Screening of crystals that contain molybdenum by formation energy

Which of 12 crystals that contain molybdenum has a formation energy of −1.4847 eV/atom, within 0.0600 eV/atom? The formation energy is calculated with AM05 in SIESTA, one candidate at a time. The mean atomic mass, already known, is listed for each candidate:

```
candidate           mean atomic mass (u)
NbMoCN (P3m1)                      53.72
WMoO6 (P4/n)                       46.97
Ta2Mo2Si7Ge (Imm2)                 68.59
W2MoN3 (P3m1)                      84.28
AlRu2Mo (Heusler)                  81.27
TaMo (CsCl type)                  138.45
Cr2MoO9 (P-3m1)                    28.66
WMo3 (P2/m)                       117.92
Nb5Mo3 (R32)                       94.05
VMoN2 (P6_3/mmc)                   43.73
MoSiC2 (P3m1)                      37.01
TiMoN2 (P6_3/mmc)                  42.96
```

Earlier results for crystals that contain molybdenum show that those with a higher mean atomic mass mostly have a higher formation energy. This trend, which holds for crystals that contain molybdenum, was used to guide the choice. Starting with TaMo, a formation energy of −0.1881 eV/atom is obtained. Too high. Next is AlRu2Mo, whose mean atomic mass is lower (81.27 u). Result: −0.2821 eV/atom. Since the result is too high, Cr2MoO9 follows, its mean atomic mass being lower at 28.66 u. It gives −1.4890 eV/atom. This matches the target within the tolerance, and the search ends with this crystal.